Here we search for the biaxial strain in the (0001) plane that gives WMo3S8 (P-6m2) a strain normal to the plane of 0.343 %, with a tolerance of 0.030 %, by running PBE+D3(BJ) calculations in VASP. Runs are available at -1, -0.5, +0.5 and +1 % and at no other settings.

To begin, we try +1 %. The result is −0.332 %. Our current value is too low. Because a crystal that is stretched in a plane usually gets thinner across it, the next run uses +0.5 %, and the result is −0.165 %. Drawing a straight line through the last two results, we expect the target near −1.02 %. We run at −1 %, the closest setting we can use, and get 0.344 %. We are now close enough to the target of 0.343 %, and the search is complete after three runs.